Films that contain hafnium: selection by density of states near the Fermi level

This section searches 10 films that contain hafnium for one with a density of states near the Fermi level of 0.39 states/eV per atom to within 0.03 states/eV per atom, calculating the density of states near the Fermi level of each candidate in turn with PBE in VASP 6.6.1. For each candidate, the mean nearest-neighbour distance from earlier calculations is as follows.

```
candidate       crystal structure                     film  mean nearest-neighbour distance (Å)
HfTi3(110)                   Pmmm                    4.9 Å                                 2.66
HfTaAlC3(001)                   –  10 Å, Al at the surface                                 2.17
HfVSi4(010)                  Amm2                    7.1 Å                                 2.48
HfCo(110)               CsCl type                   13.4 Å                                 2.65
HfTiN2(11-20)               P-6m2                    6.1 Å                                 2.04
Hf2CrN3(10-10)              P-3m1                    5.5 Å                                 2.01
HfMoP2(010)                  Imm2                    6.8 Å                                 2.50
HfAl2Pd3(001)                   –   7 Å, Hf at the surface                                 2.57
Zr2HfN3(110)               I4/mmm                    4.6 Å                                 2.21
ZrHfNiP(010)               P2_1/m                    3.6 Å                                 2.43
```

Trend for films that contain hafnium from earlier results: larger mean nearest-neighbour distance, mostly higher density of states near the Fermi level. The search follows this trend.

1. The search begins with Zr2HfN3(110), for which the calculated density of states near the Fermi level is 0.47 states/eV per atom.
2. The value is above the target. The next candidate, HfTaAlC3(001), has a smaller mean nearest-neighbour distance (2.17 Å) and gives 0.54 states/eV per atom.
3. The result for HfTaAlC3(001) moved away from the target, against the rule of thumb. The mean nearest-neighbour distance is therefore not all that counts. The search continues. Since the result exceeds the target, the search turns to HfTiN2(11-20), whose mean nearest-neighbour distance is smaller, at 2.04 Å. Its result is 0.64 states/eV per atom.
4. With HfTiN2(11-20) the result moved away from the target. The dependence on mean nearest-neighbour distance is only approximate, and further candidates are tried. Since the result exceeds the target, the search turns to Hf2CrN3(10-10), whose mean nearest-neighbour distance is smaller, at 2.01 Å. Its result is 0.39 states/eV per atom.

This crystal satisfies the tolerance for the target value 0.39 states/eV per atom, which ends the search after four runs.